Which pressure gives HfTaNb2Si4 (Pmmm) the lattice parameter b we want?

I want the lattice parameter b of HfTaNb2Si4 (Pmmm) to come to 4.689 Å, within 0.010 Å, and I search for the pressure that achieves this with PBE calculations in VASP. I can only run the calculations at 0, 5, 10 and 20 GPa, so the answer must be picked from these settings.

Starting at 5 GPa, I obtain 4.642 Å. With the value too low, I look at what we know: pressure usually shortens the lattice parameters. This points me to 0 GPa, and that run gives 4.717 Å. No setting reaches the target within the tolerance. The neighbouring settings 0 GPa and 5 GPa give results on either side of 4.689 Å, but neither is close enough. The closest is 0 GPa, with 4.717 Å. A straight line between the two results reaches 4.689 Å at about 1.9 GPa.